# Screening crystals of space group R-3m that contain sulfur for their effective hole mass

This section describes a search among 9 crystals of space group R-3m that contain sulfur for an effective hole mass of 0.53 mₑ, allowing 0.01 mₑ. Candidates are calculated one at a time with HSE06 in VASP. The following table gives the band gap for each candidate. All values come from earlier calculations.

```
candidate	band gap (eV)
GaCuS2	1.62
ScAuS2	2.22
AlCuS2	2.55
AlAuS2	2.51
YCuS2	3.06
ScInS2	0.83
ScCuS2	2.40
GaAuS2	1.57
MgHgS2	2.61
```

We know from earlier results that, within crystals of space group R-3m that contain sulfur, a larger band gap usually comes with a larger effective hole mass, and we let this guide the choice.

The search opens with YCuS2, which gives 0.56 mₑ. Too high. Following the rule of thumb, we move to a smaller band gap and calculate MgHgS2 (2.61 eV), which gives 0.94 mₑ. For MgHgS2 the value has moved the wrong way, although the band gap suggested otherwise. This is a reminder that the band gap is only a rough guide, and the search continues. We are above the target, so a crystal with a smaller band gap comes next. For ScInS2, with 0.83 eV, the value is 0.29 mₑ. The linear estimate from the last two results is a band gap of about 1.49 eV. Among the remaining crystals, GaAuS2, with 1.57 eV, is nearest, and its value is 0.53 mₑ. With this value inside the tolerance, the search is complete after four runs, and this crystal is the one sought.